Selecting from crystals that contain gallium by density

Using LDA in SIESTA 5.4.2, we calculate the density of 11 crystals that contain gallium one at a time until we find one that reaches 12.13 g/cm³ within 0.20 g/cm³.

We already know the mean atomic mass of all the candidates, and it is given in the following table.

| candidate | structure | mean atomic mass (u) |
|---|---|---|
| GaSbTe2Se | C2/m | 105 |
| Ga2Au2TeSe3 | P3m1 | 112 |
| Ga2InN3 | P3m1 | 49 |
| ScGaGe2Te5 | P3m1 | 100 |
| Ga3InAs4 | P-43m | 78 |
| AlGaRu2 | Heusler | 75 |
| GaAlN2 | Pmn2_1 | 31 |
| Ga6As4PN | Cm | 64 |
| Ga4InAs2N3 | R3m | 59 |
| Ta2AlGa | Cmmm | 115 |
| Al3GaIn2P6 | Cm | 47 |

Within crystals that contain gallium, earlier results show that a higher density is mostly found together with a higher mean atomic mass, and we let this guide the choice.

The search opens with Ga2Au2TeSe3, whose calculated density is 7.24 g/cm³. As the last result is too low, we pick Ta2AlGa, whose mean atomic mass of 115 u is higher, and find 12.06 g/cm³. The result lies close enough to the target of 12.13 g/cm³, and this crystal is therefore the one sought.